Using r2SCAN in VASP, we went through 12 crystals that contain lithium one candidate at a time, looking for one with a minimum direct gap of 1.1 eV, within 0.1 eV. Structural relaxation was carried out separately, with PBEsol, ahead of these calculations.

The table below gives the mean atomic mass of each candidate, which is known beforehand.

```
candidate,mean atomic mass (u)
Li3P (P6_3/mmc),13
Li5TaO5 (C2/m),27
Li2TaNbO6 (Fm-3m),38
Li2NbAsO6 (R3),28
LiZr2BiSe6 (Pmm2),87
Na2LiScF6 (Fm-3m),21
LiCoSeO (R3m),40
Li2PdO2 (Immm),30
Li5PO (F-43m),12
LiNbO2 (P6_3/mmc),33
Cs4NaLiSb2Cl12 (I4/mmm),62
LiNbO3 (R-3),30
```

Earlier results for crystals that contain lithium show that those with a higher mean atomic mass mostly have a smaller minimum direct gap, and we use this to guide the choice among them.

We begin with Cs4NaLiSb2Cl12, whose minimum direct gap comes out at 1.3 eV. Being above the target, this calls for a candidate with a higher mean atomic mass. LiZr2BiSe6, at 87 u, gives 1.2 eV. With 1.2 eV, LiZr2BiSe6 lies close enough to 1.1 eV, and the search ends after two runs.